## Picking one of the crystals that contain hafnium by its band gap

The question: which of 13 crystals that contain hafnium has a band gap of 3.01 eV, within 0.10 eV? The band gap is calculated with optB88-vdW in SIESTA, one candidate at a time.

For each candidate, the mean atomic mass is already known:

```
candidate          mean atomic mass (u)
HfPtS4 (P2/m)                      83.6
HfTa3Si8 (Amm2)                    78.8
HfTaC2 (P-6m2)                     95.9
ZrHfGe2O6 (Pmm2)                   51.1
ZrHfS4 (P2/m)                      66.3
Hf3AsPS3 (P-6)                     92.2
Sr2HfPbO6 (Fm-3m)                  65.7
BaSrZrHfO6 (Pmmm)                  59.1
Hf2TiGeO8 (P2)                     50.5
ZrHfCl6 (P-31m)                    60.3
HfGaCo (P-62m)                    102.4
Hf3TiO8 (I-42m)                    59.3
ZrHfSi2O8 (I-4m2)                  37.8
```

Earlier results on crystals that contain hafnium help here. Where the mean atomic mass is higher, the band gap is mostly smaller. The next candidate is chosen on this basis.

Starting with Sr2HfPbO6, we obtain 2.11 eV.

Too low. The next choice is ZrHfGe2O6, whose mean atomic mass is lower, at 51.1 u. Its result is 1.53 eV.

This goes against the rule of thumb: ZrHfGe2O6 lies further from the target. The mean atomic mass alone does not decide the outcome. We go on. We are below the target. We pick a crystal with a lower mean atomic mass. That is ZrHfSi2O8, with 37.8 u, and it gives 4.58 eV.

Drawing a straight line through the last two results gives about 44.6 u for the mean atomic mass. Of those left, Hf2TiGeO8 (50.5 u) is nearest: 3.04 eV.

The target was 3.01 eV. This crystal meets it, so the search stops here.